A search among crystals that contain yttrium for a given formation energy

The goal was to identify which of 11 crystals that contain yttrium has a formation energy of -0.73 eV/atom to within 0.10 eV/atom. For this purpose, the formation energy was calculated with LDA in SIESTA, one candidate after another. The table below lists the volume per atom of each candidate, as known from earlier calculations.

| candidate | structure | volume per atom (Å³) |
|---|---|---|
| Ca2YTaF12 | C222 | 12.4 |
| YScIn2N4 | R3m | 12.4 |
| YTaO4 | P2/c | 11.7 |
| Y3Au2 | P4/mbm | 23.5 |
| Y2Ni3S2 | R-3m | 15.8 |
| YAlNi | P-62m | 17.0 |
| YGaN2 | P-4m2 | 14.2 |
| Y3Sb2P | Immm | 25.6 |
| LiYTe2 | R-3m | 26.8 |
| YAl5N6 | P-3m1 | 9.1 |
| YGa2InO6 | R3 | 11.0 |

Since earlier results for crystals that contain yttrium show that a higher formation energy is mostly found where the volume per atom is larger, the search was directed accordingly.

We began with YScIn2N4, for which the calculation yields -1.31 eV/atom.

This is below the target, so we turned to a crystal with a larger volume per atom, namely Y2Ni3S2 (15.8 Å³), which gives -0.99 eV/atom.

A straight line through the last two results puts the target at a volume per atom of about 18.6 Å³. Of those left, YAlNi comes nearest (17.0 Å³), and it gives -0.63 eV/atom.

The crystal thus meets the target of -0.73 eV/atom within the tolerance and is the one the search was aimed at.